### PbS (rock salt): determination of the strain along [111] under uniaxial stress required for a specified density

The aim is to establish, by SCAN calculations in GPAW 26.7.0, the strain along [111] under uniaxial stress at which the density of PbS (rock salt) equals 7.455 g/cm³ to within 0.004 g/cm³. The settings that can be calculated are 0, +1.2, +2.4 and +3.6 %. Values in between cannot be run.

A first calculation at 0 % yields 7.538 g/cm³.

With the current result too high, the search moves to +1.2 %, because stretching a crystal usually lowers its density. The new value is 7.510 g/cm³.

A straight line through the last two runs reaches the target at about +3.6 %. The nearest available setting is +3.6 %, which gives 7.453 g/cm³.

This is within tolerance of the target, so the search ends after three runs.